# Adjusting strain along [0001] under uniaxial stress to reach a set volume per atom for Sc3InN4 (R-3m)

For Sc3InN4 (R-3m), the strain along [0001] under uniaxial stress that gives a volume per atom of 11.12 Å³, within 0.01 Å³, is sought here with PET-OMAD-S+D3(BJ) in UPET 0.3.1. Calculations can be carried out only at the following settings: -4.5, -3, -1.5 and 0 %.

A first run at 0 % yields 11.22 Å³. At this stage the value is too high. Given that stretching a crystal usually gives it more volume, −1.5 % is the setting to try next, and it gives 11.12 Å³. The search is complete, since this value is within the tolerance.